The aim is to find the pressure at which the volume per atom of Pb5Te4S (I4/mmm) reaches 30.76 Å³, within 0.10 Å³. Calculations with PBEsol in VASP 6.6.1 are used to answer this. Only the settings 0, 1, 2, 3 and 4 GPa were available for the runs.

The search begins at 0 GPa, with a result of 31.99 Å³. At this point the result is too high. It is known that pressure lowers the volume per atom. This points the search toward 1 GPa, where the value is 31.33 Å³. A linear estimate from the last two results places the target near 1.9 GPa, so the next run is at 2 GPa, the closest available setting. It yields 30.75 Å³. The value is close enough to the target, and the search ends after three runs.

Each run mentioned above appears in the table that follows, in the order in which it was performed.

<table>
<tr><th>pressure (GPa)</th><th>volume per atom (Å³)</th></tr>
<tr><td>0</td><td>31.99</td></tr>
<tr><td>1</td><td>31.33</td></tr>
<tr><td>2</td><td>30.75</td></tr>
</table>